**Selecting from crystals of two elements by maximum zone-centre phonon frequency without LO shift**

Which of 11 crystals of two elements has a maximum zone-centre phonon frequency without LO shift of 334 cm⁻¹, within 20 cm⁻¹? We calculate the maximum zone-centre phonon frequency without LO shift with LDA in SIESTA, one candidate at a time.

Earlier calculations give the mean nearest-neighbour distance of each candidate, as the following table lists.

```
candidate           mean nearest-neighbour distance (Å)
SrSe2 (I4/mmm)                                    2.706
HgS (wurtzite)                                    2.497
RuN (zinc blende)                                 1.944
VZn3 (Cu3Au type)                                 2.617
SnSb (rock salt)                                  3.038
GaP (zinc blende)                                 2.346
Zr3C (P6_322)                                     2.270
NiCu3 (Cu3Au type)                                2.465
MoO2 (R3m)                                        2.015
Na3As (P6_3/mmc)                                  2.889
TaB2 (P6/mmm)                                     1.983
```

The choice of the next candidate follows a trend seen in earlier results for crystals of two elements: a larger mean nearest-neighbour distance mostly comes with a lower maximum zone-centre phonon frequency without LO shift.

The first candidate is MoO2, and its maximum zone-centre phonon frequency without LO shift comes out as 732 cm⁻¹.

This result is too high, so we turn to a crystal with a larger mean nearest-neighbour distance: VZn3, whose mean nearest-neighbour distance is 2.617 Å. It gives 300 cm⁻¹.

Drawing a straight line through the two latest results, we expect the target at a mean nearest-neighbour distance of roughly 2.570 Å. HgS, with 2.497 Å, lies nearest among the rest. It yields 323 cm⁻¹.

Here the result agrees with the target of 334 cm⁻¹, which identifies this crystal as the one sought.